**Finding a target effective electron mass among crystals that contain aluminium**

Goal: which of 10 crystals that contain aluminium has an effective electron mass of 0.183 mₑ, within 0.010 mₑ? Effective electron mass calculated one candidate at a time, with PBEsol in Quantum ESPRESSO.

The table lists the minimum direct gap for each candidate. These values come from earlier calculations.

| candidate | structure | minimum direct gap (eV) |
|---|---|---|
| MgAl2GeN4 | I-4 | 2.995 |
| AlGa2Sb2P | I-4m2 | 0.538 |
| LaYAl2O6 | P4/mmm | 3.230 |
| SrAlSiH | P3m1 | 1.294 |
| ScAl3In4N8 | Pm | 0.996 |
| Al5Sb3As2 | R3m | 0.359 |
| SrAl2B2S7 | R32 | 2.429 |
| Al4GeO8 | C2/m | 3.952 |
| ScAl2Ga3N6 | P-4m2 | 2.480 |
| MgAl2Ga2CdO8 | Imm2 | 2.793 |

Among crystals that contain aluminium, earlier results link a larger minimum direct gap to a larger effective electron mass in most cases. The choice follows this.

First candidate: LaYAl2O6. Effective electron mass: 0.497 mₑ. Over target, so smaller minimum direct gap next. Candidate SrAlSiH, minimum direct gap 1.294 eV. Result: 0.244 mₑ. From the last two results, a straight line points to a minimum direct gap of about 0.827 eV. Ran ScAl3In4N8 (0.996 eV): 0.178 mₑ. ScAl3In4N8: 0.178 mₑ. On target. Finished.